**A search among point defects in crystals that contain beryllium for a prescribed gap between filled and empty levels**

The target is a gap between filled and empty levels of 1.121 eV ± 0.100 eV. Among 11 point defects in crystals that contain beryllium, candidates are calculated one by one using HSE06 (unnamed code). From earlier calculations, the candidates have the following distances to the site's neighbours:

| candidate | crystal structure | defect | mean distance to neighbours (Å) |
|---|---|---|---|
| BeSe | zinc blende | Au-doped, cell of 54 atoms | 2.4953 |
| BeAg2SnSe4 | I-4 | Cl-doped, cell of 32 atoms | 1.9973 |
| BeSiN2 | Pna2_1 | Se-doped, cell of 64 atoms | 2.1486 |
| BeS | zinc blende | Ge-doped, cell of 54 atoms | 2.2732 |
| BeTe | zinc blende | 6.25% S | 2.1792 |
| Zn4BeTe2Se3 | Imm2 | Ga-doped, cell of 30 atoms | 2.6580 |
| BeCdGe2P4 | I-4 | Cu-doped, cell of 40 atoms | 2.2841 |
| Zn5Be2Se3S4 | R3m | Sb-doped, cell of 42 atoms | 2.4882 |
| BeO | P4_2/mnm | As-doped, cell of 32 atoms | 2.0519 |
| BeCdGe2As4 | I-4 | Si-doped, cell of 40 atoms | 2.3937 |
| BeCd3S4 | P-43m | Se-doped, cell of 32 atoms | 2.2852 |

For point defects in crystals that contain beryllium, a smaller gap between filled and empty levels is mostly found together with a larger distance to the site's neighbours, according to earlier results. Candidates are chosen accordingly.

For Ga-doped Zn4BeTe2Se3, the first candidate, the calculated gap between filled and empty levels is 0.000 eV. The last value lies below the target. Moving to a smaller distance to the site's neighbours, Sb-doped Zn5Be2Se3S4 (2.4882 Å) is calculated, and 0.000 eV is obtained. The result is too low. Next is a crystal with a smaller distance to the site's neighbours: Se-doped BeCd3S4, with 2.2852 Å. It gives 2.604 eV. Assuming a straight line through the last two results, the target lies at a distance to the site's neighbours of about 2.4008 Å. Si-doped BeCdGe2As4 (2.3937 Å) is closest and yields 1.119 eV. This is the crystal that was sought, and the search ends.